Which biaxial strain in the (0001) plane gives MgZnHgS3 (P3m1) the wanted density

This search sought the biaxial strain in the (0001) plane giving MgZnHgS3 (P3m1) a density of 5.050 g/cm³, within 0.007 g/cm³. All runs used LDA with GPAW. Runs were possible only at -2.4, -1.6, -0.8 and 0 %.

The first run, at 0 %, gave 4.958 g/cm³. The value so far was too low. Since stretching a crystal usually lowers its density, the next run used -1.6 %, which gave 5.053 g/cm³. This was within the tolerance, and the search for 5.050 g/cm³ ended after two runs.